## A search over the shear strain between [1-100] and [0001] for a desired mean nearest-neighbour distance in CrSe (NiAs type)

The aim is to determine the shear strain between [1-100] and [0001] at which the mean nearest-neighbour distance of CrSe (NiAs type) reaches 2.641 Å to within 0.003 Å. The question is addressed through calculations with PBE in VASP 6.6.1. Runs were possible at 0, +1.8, +3.6 and +5.4 % only, and the discussion below is confined to these settings.

Beginning at 0 %, the first run returns 2.660 Å. With the initial run placed at the end of the range and its result lying above the target, every remaining candidate setting lies on a single side. Of these, +3.6 % is taken next, and it gives 2.622 Å. Drawing a straight line through the two most recent results, the target would be met at approximately +1.8 %. The calculation is therefore made at +1.8 %, the nearest available setting, and gives 2.641 Å. The result agrees with the target of 2.641 Å to within the tolerance, so no further runs are required.